### Finding the strain along [100] under uniaxial stress at which KNbO3 (P4mm) reaches a target minimum direct gap

We sought the strain along [100] under uniaxial stress at which the minimum direct gap of KNbO3 (P4mm) reaches 2.447 eV, within 0.007 eV, using RPBE calculations in SIESTA 5.4.2. Structural relaxation had been carried out beforehand with PBEsol. Within this study, runs can be made at -1, 0, +1 and +2 % and at no other setting.

A first calculation at 0 % results in 2.422 eV. To establish a direction after this too-low value, we calculated at -1 %, obtaining 2.450 eV.

After two runs, the setting -1 % gives 2.450 eV, which meets the target of 2.447 eV. Exactly 2.447 eV would follow at approximately -0.89 %, as interpolated between the runs.